Among 13 crystals that contain molybdenum, one is sought whose Debye temperature equals 766.85 K within 20.00 K. Each candidate is calculated in turn with PET-OMat-S in UPET.

The following table summarizes the volume per atom of the candidates, as obtained in earlier calculations.

| candidate | structure | volume per atom (Å³) |
|---|---|---|
| TaW3Mo | Fmm2 | 16.44 |
| Ta3MoN2 | P3m1 | 13.26 |
| Co2NiMo | Pmm2 | 11.90 |
| Ti2AlMo | P4/mmm | 16.20 |
| Na4WMoO8 | F-43m | 14.10 |
| NbMo2 | P-3m1 | 16.52 |
| K2TiMoO6 | P4/mmm | 12.41 |
| W2Mo4Si3 | C2 | 17.96 |
| Ti4MoCN4 | R3m | 9.82 |
| W5Mo2 | C2/m | 16.06 |
| AlPtMo6 | Pm-3 | 15.53 |
| TiV3Mo8 | P-4m2 | 16.43 |
| ZrCrMo4N6 | P3m1 | 10.19 |

The choice is guided by earlier results for crystals that contain molybdenum, in which a larger volume per atom was mostly accompanied by a lower Debye temperature.

The search begins with Ta3MoN2, and the calculation gives 307.90 K. Because the last result is too low, the search moves to a crystal with a smaller volume per atom, namely Ti4MoCN4 (9.82 Å³). The result is 760.86 K. Since this result is within the tolerance of the target value, the search among the candidates is complete.